This report covers a search for the pressure that gives ZnO (Pm-3n) a density of 4.94 g/cm³ within 0.02 g/cm³, based on PBEsol calculations in the unnamed code. Calculations are restricted to the settings -2, -1, 0, 0.3, 0.7, 1.5, 3, 5, 7.5 and 10 GPa.

The first run, at 0 GPa, gives 4.68 g/cm³. The result so far is too low, and pressure raises the density. On that basis the search continues with 5 GPa, which returns 4.86 g/cm³. A straight line through the two latest points meets the target near 7.22 GPa, so 7.5 GPa is chosen. Result: 4.95 g/cm³. That meets the target of 4.94 g/cm³ within the set tolerance, so no further runs are needed.